### Locating a crystal with a given band gap among crystals that contain aluminium

Which of 13 crystals that contain aluminium has a band gap of 2.71 eV, to within 0.20 eV? The band gap is calculated for one candidate at a time, with PBEsol in Quantum ESPRESSO. Each candidate is listed below together with its mean atomic mass, which is known in advance.

\begin{tabular}{lr}
\hline
candidate & mean atomic mass (u) \\
\hline
Al6CoRu3 (P3m1) & 52 \\
KAlSiO4 (P31c) & 23 \\
MnAl4Co2Ni (Pmmm) & 42 \\
AlIn2BP4 (Cm) & 49 \\
CsAlO2 (Fd-3m) & 48 \\
TiAl2Mo (I4/mmm) & 49 \\
LaAlO3 (Cmcm) & 43 \\
Y2ScAl2In3N8 (Pm) & 46 \\
Al5GaSb2P4 (Cm) & 48 \\
ZnAlAsSe (R3m) & 62 \\
AlGa5As2P4 (Cm) & 54 \\
AlGa2Sb2P (P3m1) & 73 \\
Al6Sb5As (P31m) & 70 \\
\hline
\end{tabular}

Previous work on crystals that contain aluminium shows that a higher mean atomic mass mostly comes with a smaller band gap, which gives us a sensible order in which to try the candidates.

The search begins with TiAl2Mo, for which the result is 0.00 eV.

The value lies below the target, and the next choice is therefore KAlSiO4, with a lower mean atomic mass of 23 u. Its result is 4.55 eV.

Too high. A higher mean atomic mass should help, so MnAl4Co2Ni is next, with a mean atomic mass of 42 u. It gives 0.00 eV.

After three runs, the search stops without a match. Judging by the results so far and the rule that guided the search, the crystal we want should have a mean atomic mass between 23 u and 42 u, but none of the untried candidates falls in that range. The closest result was that of KAlSiO4, at 4.55 eV.